At which share of Ge replaced by Ti does GeO2 (Pbcn) reach an electronic permittivity of 5.96, to within 0.10? This is settled by PBEsol calculations run in VASP. Runs can be done at 0, 50, 75 and 100 % only.

A first run is made at 100 % and gives 7.51. With the starting run at the edge of the range and its value too high, all remaining candidates lie on one side. Result for 75 %: 6.81.

A straight line through the last two runs reaches the target near 45 %. The nearest available setting is 50 %, which gives 5.96. This meets the tolerance. Search finished.